## Finding the biaxial strain in the (001) plane that gives AlF3 (ReO3 type) a target strain normal to the plane

At which biaxial strain in the (001) plane does the strain normal to the plane of AlF3 (ReO3 type) reach -0.490 %, within 0.050 %? We answer this with PET-MAD-S 1.6 calculations in UPET 0.3.1. Runs are possible only at -2, -1, +1 and +2 %.

The first run, at -2 %, gives 0.492 %. So far the value is too high. We know that a crystal that is stretched in a plane usually gets thinner across it. The search therefore moves to -1 % and obtains 0.237 %. A linear estimate from the last two runs puts the target near +1.9 %. We run at +2 %, the closest setting, and get -0.457 %. The target is met within the tolerance, and the search is complete.

The table below lists all runs in the order they were made.

| strain (%) | normal strain (%) |
|---|---|
| -2 | 0.492 |
| -1 | 0.237 |
| 2 | -0.457 |